Tuning the volume per atom of LuAlO3 (R32) by share of Al replaced by Ga

We search for the share of Al replaced by Ga at which the volume per atom of LuAlO3 (R32) reaches 11.299 Å³ within 0.040 Å³, computing each run with PBE in VASP 6.6.1. Runs are possible only at 0, 25, 50, 75 and 100 %, and the search therefore stays within this set.

At 0 %, the first calculation yields 11.131 Å³.

The first run uses the outermost setting and returns a value that is too low, so every remaining candidate lies on one side of it. The next run uses 50 % and gives 11.489 Å³.

A straight line through the last two runs reaches the target at about 23 %. The nearest available setting is 25 %, and it gives 11.312 Å³.

The value falls within the tolerance. We stop the search.

The table below lists all runs described above, in the order in which we make them.

| share replaced (%) | volume per atom (Å³) |
|---|---|
| 0 | 11.131 |
| 50 | 11.489 |
| 25 | 11.312 |